**Volume per atom of SnSiO4 (Cmmm) as a function of biaxial strain in the (100) plane**

This record follows a search for the biaxial strain in the (100) plane that brings the volume per atom of SnSiO4 (Cmmm) to 9.792 Å³, within 0.020 Å³. All runs used LDA in the unnamed plane-wave code. Calculations are available only at the following settings: -1.6, -0.8, 0, +0.8 and +1.6 %.

Starting at -0.8 %, we obtain 9.564 Å³. The value so far is too low. Since stretching a crystal usually gives it more volume, the next run moves to +0.8 %, which gives 9.797 Å³. The result lies within the tolerance, and no further runs are needed. An interpolation between the runs suggests that exactly 9.792 Å³ corresponds to about +0.766 %.